### Screening crystals of four elements by mean nearest-neighbour distance

Which of 11 crystals of four elements has a mean nearest-neighbour distance of 2.65 Å, within 0.03 Å? The mean nearest-neighbour distance is calculated with PBEsol in the unnamed plane-wave code for one candidate at a time. Already known for each candidate is the mean atomic mass, given in the following table.

```
candidate             mean atomic mass (u)
Ta2W3Si8Ge2 (Fmm2)                    85.6
SrTi2PbO6 (Pmm2)                      48.7
Al2Ga4As3P3 (Pm)                      54.2
ZrHf2TaSi4 (Pmm2)                     92.7
SrCd2AsP (P4mm)                       83.7
Na4Li2CdBr8 (I4/mmm)                  57.2
Ba3Hf2PbO9 (P4/mmm)                   74.7
LuYAl2O6 (I-42m)                      41.4
AlGaInP3 (C222_1)                     50.7
La2ScInO6 (R-3)                       53.4
Ba3Na3BiP2 (P-6)                      83.5
```

For crystals of four elements, earlier results indicate that the mean nearest-neighbour distance is mostly larger where the mean atomic mass is higher. The search uses this as a guide.

The first candidate is Ba3Hf2PbO9, and its mean nearest-neighbour distance comes out as 2.26 Å.

With the result below the target, Ta2W3Si8Ge2 is chosen for its higher mean atomic mass of 85.6 u. It gives 2.64 Å.

Since this is within the tolerance of the target value, this crystal is the one that was looked for, found after two runs.